Calculations with MACE-MPA-0 in MACE were made to find at which pressure the lattice parameter a of PdTe2 (CdI2 type) would come to 3.999 Å, with a tolerance of 0.005 Å. Calculations could be performed at 0, 1.5, 3 and 6 GPa, and at these settings alone.

A first run was made at 0 GPa. It gave 4.092 Å. Because pressure usually shortens the lattice parameters, and the value up to this point was too high, 3 GPa was taken as the next setting. It yielded 4.039 Å.

A straight line through the last two runs reached the target at about 5.3 GPa. The nearest available setting was 6 GPa, which gave 3.999 Å. This lay within the tolerance of the target, and the search ended there after three runs.

All calculations mentioned in this section appear below, listed in the sequence in which they were run.

<table>
<tr><th>pressure (GPa)</th><th>a (Å)</th></tr>
<tr><td>0</td><td>4.092</td></tr>
<tr><td>3</td><td>4.039</td></tr>
<tr><td>6</td><td>3.999</td></tr>
</table>